**Finding the strain along [001] under uniaxial stress that gives WSnO5 (Pmc2_1) its wanted electronic permittivity**

The aim is to find the strain along [001] under uniaxial stress at which WSnO5 (Pmc2_1) attains an electronic permittivity of 3.913, to within 0.008. Calculations with PBEsol in the unnamed code provide the answer. Only the settings -2, -1, 0, +1 and +2 % enter the calculations, so the answer must come from among them.

At -2 %, the first calculation yields 3.937. With the first run at the edge of the range and its value too high, every remaining candidate lies on one side. The search turns to -1 % and obtains 3.896. Between the adjacent settings -2 % and -1 %, the result passes through 3.913, but neither setting comes within the tolerance. Of the two, -1 % lies closer, giving 3.896. Interpolating linearly, the target corresponds to roughly -1.4 %.